At which biaxial strain in the (0001) plane does the mean nearest-neighbour distance of Zn2SiSnO6 (R3) come to 1.900 Å, within 0.001 Å? Calculations with rigid-ion Morse in LAMMPS answer this. Runs are possible at -1.2, 0, +1.2 and +2.4 % and at no other setting.

The first run, at +2.4 %, gives 1.905 Å. The value so far is too high. Since stretching a crystal usually moves its atoms apart, the next run moves to 0 %, which gives 1.892 Å. The straight line through the last two points crosses the target at about +1.5 %. Running at +1.2 %, the closest available setting, gives 1.900 Å. That is within the accepted range of the target, so the search finishes here.

All of the runs described above appear in the table below, listed in order of execution.

| strain (%) | mean nearest-neighbour distance (Å) |
|---|---|
| 2.4 | 1.905 |
| 0 | 1.892 |
| 1.2 | 1.900 |